# Finding the strain along [0001] under uniaxial stress that gives Ti4NbN5 (R-3m) a chosen volume per atom

At what strain along [0001] under uniaxial stress does the volume per atom of Ti4NbN5 (R-3m) reach 9.303 Å³, within 0.009 Å³? We answer this with calculations using LDA in VASP. Only the following settings are available for runs: -1.5, 0, +1.5 and +3 %.

At 0 %, the starting point, the result is 9.358 Å³. At this stage the value is too high. Physics helps with the next step: stretching a crystal usually gives it more volume. We therefore choose -1.5 %, which gives 9.302 Å³. That is within the tolerance, and the search is complete.